Target: mean nearest-neighbour distance of LaSO (Cmce) equal to 2.277 Å, tolerance 0.001 Å. Variable: biaxial strain in the (010) plane. Method: PBEsol+D3(BJ). Program: SIESTA. Runs are available only at the following settings: -3.6, -2.4, -1.2 and 0 %.

Starting at 0 %, the result is 2.284 Å.

As stretching a crystal usually moves its atoms apart, a value that is too high indicates on which side to continue. The next run uses -1.2 % and yields 2.277 Å. The search is terminated: the tolerance is satisfied after two runs.